Among 8 crystals of space group P6/mmm that contain nickel, one with a degree of spin polarisation near the Fermi level of 79.97 %, within 2.00 %, is sought. Calculations use PBEsol in VASP 6.6.1, one candidate per run. The candidates and their mean nearest-neighbour distances, from earlier calculations:

<table>
<tr><th>candidate</th><th>mean nearest-neighbour distance (Å)</th></tr>
<tr><td>SmNi2Si3</td><td>2.483</td></tr>
<tr><td>NiPd</td><td>2.469</td></tr>
<tr><td>GdNi2Si3</td><td>2.476</td></tr>
<tr><td>PrNi2Si3</td><td>2.485</td></tr>
<tr><td>LaMn2Ni3</td><td>2.530</td></tr>
<tr><td>SrNi5</td><td>2.487</td></tr>
<tr><td>ThNi5</td><td>2.484</td></tr>
<tr><td>Ni</td><td>2.303</td></tr>
</table>

In earlier results for crystals of space group P6/mmm that contain nickel, the mean nearest-neighbour distance and the degree of spin polarisation near the Fermi level mostly move in opposite directions. A candidate with a larger mean nearest-neighbour distance is therefore expected to have a lower degree of spin polarisation near the Fermi level.

The first candidate is GdNi2Si3, with a degree of spin polarisation near the Fermi level of 18.54 %. To raise the value, Ni (mean nearest-neighbour distance 2.303 Å, so smaller) is tried: 78.70 %. With this result inside the tolerance, this crystal is the answer. The search ends.